Selection among crystals that contain zirconium by formation energy

The search covers 8 crystals that contain zirconium. Its aim is a formation energy of −1.6591 eV/atom, within 0.1000 eV/atom. Each step is one calculation with PBE in VASP. The table below lists one value per candidate. That value is the mean nearest-neighbour distance, taken from earlier calculations.

| candidate | structure | mean nearest-neighbour distance (Å) |
|---|---|---|
| ZrHfTi2N4 | Pmmm | 2.20 |
| ZrTi3Si4 | Cc | 2.50 |
| ZrHf2GeO8 | Amm2 | 1.97 |
| CaCeZr2O7 | Imma | 2.14 |
| RbZr2InO6 | I-42m | 2.20 |
| Zr3Hf2O10 | C2/m | 2.20 |
| Cs2ZrAsP | Immm | 2.99 |
| ZrHf3Ta2N6 | C2 | 2.23 |

For crystals that contain zirconium, the mean nearest-neighbour distance and the formation energy tend to rise together. A larger mean nearest-neighbour distance usually means a higher formation energy. The search uses this pattern. For ZrHf3Ta2N6, the first candidate, the formation energy is −1.4921 eV/atom. The value is too high. The search moves to a smaller mean nearest-neighbour distance. For ZrHfTi2N4, with 2.20 Å, the result is −1.7031 eV/atom. This result meets the target of −1.6591 eV/atom. The search ends with this crystal.